## The density of crystals of space group Pmc2_1 and a search for a chosen value

My aim was to find a crystal among 12 crystals of space group Pmc2_1 with a density of 4.494 g/cm³, allowing a deviation of 0.200 g/cm³. Each candidate was calculated separately with PBEsol in the unnamed code. The table below lists the mean atomic mass of each candidate, which was already known.

| candidate | mean atomic mass (u) |
|---|---|
| NiPtSi2 | 77.49 |
| Al4RuOs | 66.54 |
| GaAlAs2 | 61.64 |
| TiWO5 | 44.53 |
| MnCrAs2 | 64.19 |
| PtIrSi2 | 110.87 |
| TiTaSi2 | 71.25 |
| Ni2SiGe | 54.53 |
| Na2SrCdSb2 | 81.59 |
| ZrHfSiC | 77.45 |
| GaInAs2 | 83.60 |
| ZrPdSi2 | 63.45 |

I chose the next candidate based on earlier results for crystals of space group Pmc2_1, where a higher mean atomic mass usually comes with a higher density. For Al4RuOs, the first candidate, I got a density of 7.967 g/cm³. Because the result was too high, I looked for a lower mean atomic mass and chose TiWO5 at 44.53 u. I got 4.631 g/cm³. I took this crystal as the answer, having made two runs.